Which share of Zr replaced by Hf gives ZrC (rock salt) a mean nearest-neighbour distance of 2.3199 Å, within 0.0010 Å, is the question here, and calculations with PET-OMAD-S in UPET settle it. We restrict the runs to 0, 25, 50, 75 and 100 %, and no intermediate settings are computed.

We begin at 0 % and obtain 2.3342 Å.

With the first run at the edge of the range and its value too high, every remaining candidate lies on one side. The search turns to 25 % and obtains 2.3273 Å.

The two most recent runs define a straight line that meets the target at about 52 %. The run at 50 %, the nearest available setting, gives 2.3200 Å.

That meets the target: at 50 %, the result is 2.3200 Å, after three runs in all.